There are 9 crystals of space group P-4m2 that contain antimony to choose from. We want a bulk modulus of 101.69 GPa, with a tolerance of 3.00 GPa. VASP 6.6.1 computes one candidate at a time with PBEsol.

From earlier calculations we have the following volumes per atom.

```
candidate    volume per atom (Å³)
Mg2Ag2BiSb                   23.4
Sc2NiPdSb2                   19.6
B2SbAs                       15.7
TlNiSb2                      28.5
In4Sb3P                      32.1
Zr2AlSb3                     22.1
Al2Ga2Sb3As                  27.5
Mg2AgAuSb2                   22.5
YScPt2Sb2                    22.1
```

For crystals of space group P-4m2 that contain antimony, volumes per atom and bulk moduli mostly move in opposite directions in earlier results. So a larger volume per atom points to a lower bulk modulus. The choice follows this rule.

The search begins with Mg2AgAuSb2. It gives 72.88 GPa. The value falls short of the target. We pick a smaller volume per atom. Sc2NiPdSb2 has 19.6 Å³ and yields 112.91 GPa. This is too high. So a crystal with a larger volume per atom comes next. That is Zr2AlSb3, with a volume per atom of 22.1 Å³. It gives 100.87 GPa. This crystal fits. The search is complete after three runs.